## Finding the biaxial strain in the (001) plane that gives TiWO5 (Pmn2_1) the wanted density

For TiWO5 (Pmn2_1), we search for the biaxial strain in the (001) plane that gives a density of 5.68 g/cm³ within 0.01 g/cm³, calculating each setting with PBEsol in VASP 6.6.1. Keep in mind that calculations are available only at -0.5, 0, +0.5 and +1 %, so the answer has to be one of these settings.

The first run, at 0 %, gives 5.64 g/cm³. So far the result is too low. Recall that stretching a crystal usually lowers its density. Following that, we try -0.5 % next and obtain 5.68 g/cm³. That is close enough to the target of 5.68 g/cm³, and the search ends after two runs.